In this example, the question is which of 9 crystals that contain aluminium has an effective hole mass of 0.5 mₑ, within 0.1 mₑ. We calculate the effective hole mass for one candidate at a time, using mBJ in VASP 6.6.1. For the geometry, the structures were taken as relaxed earlier with r2SCAN.

The table below collects the band gap for all candidates, known from earlier calculations.

| candidate | structure | band gap (eV) |
|---|---|---|
| Al6Sb5P | Pm | 1.2 |
| YSc2Al3N6 | P2/m | 1.7 |
| MgZnAl4O8 | F-43m | 6.3 |
| Sr2NbAlO6 | P4/mmm | 1.3 |
| AlGaCu2Te2Se2 | C2 | 1.2 |
| Ga3AlN4 | Cm | 3.5 |
| ScAl2BiO6 | P-3m1 | 3.2 |
| ScAl3Ga4N8 | Pm | 3.8 |
| LaY2AlO6 | Cmc2_1 | 5.2 |

Earlier results for crystals that contain aluminium show that those with a larger band gap mostly have a larger effective hole mass. We can use this to guide the choice.

1. To start, we calculate LaY2AlO6 and obtain 2.3 mₑ.
2. Because the result is too high, we choose AlGaCu2Te2Se2, whose band gap of 1.2 eV is smaller. Its result is 0.4 mₑ.

This crystal matches the target, which ends the search after two runs.